## Tuning the volume per atom of AlGa5As6 (Cm) by varying the biaxial strain in the (001) plane

A value of the biaxial strain in the (001) plane is looked for at which the volume per atom of AlGa5As6 (Cm) lies within 0.03 Å³ of 24.22 Å³. The calculations are done in GPAW with PBE. Runs are restricted to a fixed set of settings, namely -1, -0.5, 0, +0.5 and +1 %.

The first run is made at 0 %, and a value of 23.91 Å³ is obtained. So far the result is too low. It is known that stretching a crystal usually gives it more volume. Accordingly, +0.5 % is tried next, and 24.07 Å³ is obtained.

The next setting is found with a straight line through the last two runs, which meets the target at about +0.97 %. At +1 %, the nearest setting available, a value of 24.22 Å³ is obtained. The difference from the target, 24.22 Å³, is now within the tolerance, so the search can be ended.